The band gap of crystals that contain caesium: a screening for a specified value

From a set of 12 crystals that contain caesium, a crystal with a band gap of 0.789 eV, within 0.070 eV, is to be found. For this, PBE calculations in VASP 6.6.1 are carried out on one candidate after another.

Values of the formation energy from earlier calculations are available for all candidates and are collected below.

| candidate | structure | formation energy (eV/atom) |
|---|---|---|
| Cs3Na3Br2O2 | Fmmm | −1.32 |
| Cs2AgSbBr6 | Fm-3m | −1.18 |
| Cs3KAg2Bi2 | Pm | −0.33 |
| CsScHf2O6 | P4/mmm | −2.90 |
| Cs2Mo | Pnma | 1.57 |
| Cs2LaAgCl6 | Fm-3m | −1.91 |
| Cs2MnFeS4 | Imm2 | −0.87 |
| CsLiSO | P3m1 | −0.95 |
| CsRbSn2Cl6 | P4/mmm | −1.45 |
| CsCrP2Se7 | C2 | −0.42 |
| Cs4SnPCl3 | P-6m2 | −1.22 |
| CsRbHf2Cu2N4 | I-42m | −0.57 |

In earlier results for crystals that contain caesium, the formation energies and band gaps mostly move in opposite directions: a higher formation energy goes with a smaller band gap. The search draws on this.

1. The first crystal taken up is Cs3KAg2Bi2, and its band gap is found to be 0.706 eV.
2. Because the result lies below the target, the choice falls on a crystal with a lower formation energy, namely CsCrP2Se7 (−0.42 eV/atom). The calculated value is 0.759 eV.

This crystal is therefore the one sought, and the search ends here.